### Dependence of the band gap of BaTiO3 (R3m) on the biaxial strain in the (0001) plane and choice of a working point

The aim of this experiment is to find the biaxial strain in the (0001) plane at which BaTiO3 (R3m) has a band gap of 4.773 eV, with a tolerance of 0.006 eV. The runs use GLLB-SC in GPAW. Structural relaxation was not part of these runs. It had been done before, with PBE. Within this protocol, a run can be made at each of 0, +1, +2 and +3 %, and at no setting outside this list.

We begin at 0 %, which yields 4.659 eV. The starting setting was the most extreme one available, and the value it produced was too low. It follows that the answer must lie among the settings on one side only. The next step therefore takes +2 %, with the result 4.738 eV.

Assuming a straight-line dependence through the last two runs, the target would be met at about +2.9 %. At +3 %, the nearest available setting, the result is 4.771 eV. That is within the tolerance, and no further run is needed.